Which of 10 crystals that contain silicon has an effective electron mass of 0.23 mₑ, within 0.02 mₑ, is examined here with PBE+D3(BJ) in VASP 6.6.1, the effective electron mass being calculated for one candidate at a time. Earlier calculations provide the minimum direct gap for each candidate, as summarized below.

```json
[
  {"candidate": "K2ZnSiH8", "structure": "P3m1", "minimum direct gap (eV)": 2.381},
  {"candidate": "SiPbS4", "structure": "P-4m2", "minimum direct gap (eV)": 0.708},
  {"candidate": "SiPCl", "structure": "Ima2", "minimum direct gap (eV)": 1.579},
  {"candidate": "SiO2", "structure": "Pna2_1", "minimum direct gap (eV)": 5.783},
  {"candidate": "ZnSiN2", "structure": "P3m1", "minimum direct gap (eV)": 0.733},
  {"candidate": "SiSnS4", "structure": "P2/m", "minimum direct gap (eV)": 1.140},
  {"candidate": "SiGeN2", "structure": "R3m", "minimum direct gap (eV)": 2.180},
  {"candidate": "BaSiN2", "structure": "R3m", "minimum direct gap (eV)": 1.088},
  {"candidate": "SiC", "structure": "zinc blende", "minimum direct gap (eV)": 4.549},
  {"candidate": "MgIn2SiO6", "structure": "P-6m2", "minimum direct gap (eV)": 0.688}
]
```

The choice of candidates was guided by earlier results for crystals that contain silicon, according to which those with a larger minimum direct gap mostly show a larger effective electron mass.

The first candidate is SiGeN2, for which an effective electron mass of 0.49 mₑ is obtained.

The result lies above the target. Accordingly, MgIn2SiO6, whose minimum direct gap of 0.688 eV is smaller, is calculated next and gives 0.20 mₑ.

A straight-line estimate through the latest two results gives a minimum direct gap of about 0.842 eV. Of the candidates not yet calculated, ZnSiN2 lies nearest, at 0.733 eV, and yields 0.23 mₑ.

The target of 0.23 mₑ is reached within the tolerance, and the search was completed after three runs with this crystal.